The task is to find which of 9 crystals of space group Imm2 has a bulk modulus of 52.3 GPa, within 5.0 GPa. The bulk modulus is calculated for one candidate at a time with PBEsol in the unnamed plane-wave code.

The formation energy of each candidate is known from earlier calculations and is listed below.

\begin{tabular}{lr}
\hline
candidate & formation energy (eV/atom) \\
\hline
Li3Co4Ni2Ge3 & -0.31 \\
Li3CoNi5Ge3 & -0.37 \\
Ti3Al3CoIr2Ru3 & -0.88 \\
GaIn2P3 & -0.26 \\
GaIn2As3 & -0.23 \\
Ga5SbAs4 & -0.26 \\
Si5Ge4C & 0.13 \\
GaIn2Sb3 & -0.08 \\
AgSi2P3 & -0.13 \\
\hline
\end{tabular}

Previous results for crystals of space group Imm2 point to an opposing tendency, namely that a higher formation energy mostly accompanies a lower bulk modulus. This informs the choice.

The search began with Ti3Al3CoIr2Ru3. Its bulk modulus came out as 236.4 GPa.

As the value is too high, the search moved to a higher formation energy, choosing GaIn2Sb3 (-0.08 eV/atom). The calculation gave 45.3 GPa.

A linear estimate from the last two results placed the target at a formation energy of about -0.11 eV/atom. The nearest candidate left was AgSi2P3 (-0.13 eV/atom), which gave 95.1 GPa.

The search ends here without a match. On the results so far and the rule that guided the search, the wanted crystal should have a formation energy between -0.13 eV/atom and -0.08 eV/atom, yet none of the untried candidates falls in that range. The closest result was that of GaIn2Sb3, at 45.3 GPa.